The search looked for a maximum atomic spin moment of 2.842 μB, within 0.050 μB, among 8 films that contain palladium. Each candidate was calculated in turn in FLEUR MaX-R8.1 at the WC level. The geometries used here came from an earlier relaxation with PBE. Values of density of states near the Fermi level from earlier calculations were available for all candidates and are given below.

```
candidate	crystal structure	film	DOS within 0.2 eV of the Fermi level (states/eV per atom)
Co2Pd7(110)	–	12 Å, Co at the surface	1.6
Fe3Pd(111)	Cu3Au type	8.6 Å	1.2
Ni2Pd3Pt5(101)	–	11 Å, Ni at the surface	2.0
NiPdPt2(110)	Pmmm	8.9 Å	1.7
Co2Ni2PdPt(001)	–	13 Å, Pd at the surface	1.3
Co2PdPt(110)	Pmmm	4.4 Å	1.4
Ni2Pd7(110)	–	12 Å, Ni at the surface	1.8
CoPd(11-20)	R-3m	8.0 Å	1.3
```

Earlier results for films that contain palladium showed that those with a higher density of states near the Fermi level mostly had a smaller maximum atomic spin moment, and this guided the choice of candidates.

The calculation for Co2Pd7(110), the starting candidate, gave 2.167 μB. Since the value fell short of the target, the next candidate was Co2Ni2PdPt(001), with a lower density of states near the Fermi level of 1.3 states/eV per atom. Its result was 1.927 μB. Against expectation, Co2Ni2PdPt(001) moved the result away from the target, showing that the density of states near the Fermi level did not settle the matter. A candidate with a lower density of states near the Fermi level was needed because the result was too low. Fe3Pd(111), with 1.2 states/eV per atom, gave 2.873 μB. As this crystal met the target of 2.842 μB, it was taken as the result of the search.